**Volume per atom of La2Be3P4 (P-6m2) as a function of share of P replaced by As**

Calculations with PBE in VASP are used to locate the share of P replaced by As at which the volume per atom of La2Be3P4 (P-6m2) equals 22.321 Å³ to within 0.100 Å³. Runs are available only at 0, 25, 50, 75 and 100 %.

We begin at 100 % and obtain 24.459 Å³. The starting run, at the edge of the range, returned a value above the target. This leaves settings on a single side. The run with 75 % follows and yields 23.841 Å³. From the last two runs, a straight line places the target at roughly 14 %, so the nearest available setting, 25 %, is run next and gives 22.726 Å³. A straight line through the last two runs reaches the target at about 7 %. The nearest available setting, 0 %, gives 22.315 Å³. The search is complete after four runs, since this value is within the tolerance.